We look for the biaxial strain in the (100) plane that brings the mean nearest-neighbour distance of ThPt2Si2 (I4/mmm) to 2.5095 Å, within 0.0030 Å, using PET-MAD-S 1.6 calculations in UPET. Only the settings -3.6, -2.4, -1.2 and 0 % are available for calculation.

The search opens at 0 % with a result of 2.5752 Å. The value so far is too high. Since stretching a crystal usually moves its atoms apart, the next run moves to -2.4 %, which gives 2.5355 Å. A straight line through the last two runs reaches the target at about -4.0 %. The nearest available setting is -3.6 %, and it gives 2.5108 Å. The value falls inside the tolerance around the target, which ends the search after three runs.